This page tracks a search among 14 crystals that contain titanium. The goal is a density of states near the Fermi level of 0.55 states/eV per atom, give or take 0.02 states/eV per atom. Candidates are calculated one by one with PBE in VASP.

For each candidate, the mean nearest-neighbour distance is known from earlier calculations. The table lists these values.

```
candidate   structure  mean nearest-neighbour distance (Å)
TiIrO4          I-4m2                                1.980
Ti4Si3Ge           R3                                2.609
Ti3GeS4O        P-6m2                                2.287
Mg2TiB6          C2/m                                1.978
TiAlWC         P6_3mc                                2.281
Ti2V2PdSi3       Pmmm                                2.573
TiTaC2          P-4m2                                2.070
TiSi2            Cmcm                                2.504
TiNiSi4          Amm2                                2.466
LaTiBi2O6          R3                                2.133
TiTaW            P3m1                                2.706
TiRu        CsCl type                                2.667
TiNbSi2        P4/mmm                                2.558
TiSnAs2S2        Imm2                                2.533
```

In earlier results for crystals that contain titanium, candidates whose mean nearest-neighbour distance is larger mostly have a density of states near the Fermi level that is higher. We rely on this when choosing. For LaTiBi2O6, the first candidate, we get 0.22 states/eV per atom. Since the value is too low, we look for a larger mean nearest-neighbour distance. TiNiSi4 has 2.466 Å. It gives 0.56 states/eV per atom. This is the crystal the search was after. It took two runs to find it.